Which of 9 crystals of space group Pmn2_1 has a maximum zone-centre phonon frequency without LO shift of 362.3 cm⁻¹, within 10.0 cm⁻¹? The maximum zone-centre phonon frequency without LO shift is calculated for one candidate at a time with LDA in CP2K.

Candidates and their volume per atom, from prior calculations:

| candidate | volume per atom (Å³) |
|---|---|
| Ge7C | 18.92 |
| Al2AsP | 21.12 |
| CrCS | 10.50 |
| In2PBr | 28.11 |
| GaAlSb2 | 28.07 |
| FeSbAs | 16.75 |
| Si3Ge | 20.06 |
| Bi2PICl2 | 29.50 |
| ZrTiN | 13.57 |

Earlier results for crystals of space group Pmn2_1 show that those with a larger volume per atom mostly have a lower maximum zone-centre phonon frequency without LO shift. This guides the choice.

1. Run 1 is ZrTiN. Its maximum zone-centre phonon frequency without LO shift is 604.8 cm⁻¹.
2. Since the value is above the target, a candidate with a larger volume per atom follows: Al2AsP, at 21.12 Å³. Result: 435.1 cm⁻¹.
3. Too high. The next choice is In2PBr, whose volume per atom is larger at 28.11 Å³. It yields 289.7 cm⁻¹.
4. Since the value is below the target, a candidate with a smaller volume per atom follows: GaAlSb2, at 28.07 Å³. Result: 320.9 cm⁻¹.

The search ended without a match. The wanted crystal should have a volume per atom between 21.12 Å³ and 28.07 Å³. None of the untried candidates lies in this interval. Closest: GaAlSb2, with 320.9 cm⁻¹.